At which biaxial strain in the (001) plane does the density of K4SnS4 (P-43m) reach 2.35 g/cm³, within 0.01 g/cm³? PBE calculations in VASP 6.6.1 answer this. The set of possible settings consists of -1.5, -0.75, 0, +0.75 and +1.5 % and nothing in between.

The search begins at +0.75 %, which gives 2.33 g/cm³. We know that stretching a crystal usually lowers its density. With the current value too low, this points to -0.75 %, which yields 2.38 g/cm³. A straight line through the last two runs reaches the target at about +0.15 %. The nearest available setting, 0 %, gives 2.35 g/cm³. We accept this result, since it falls within the tolerance around the target 2.35 g/cm³. The search ends after three runs.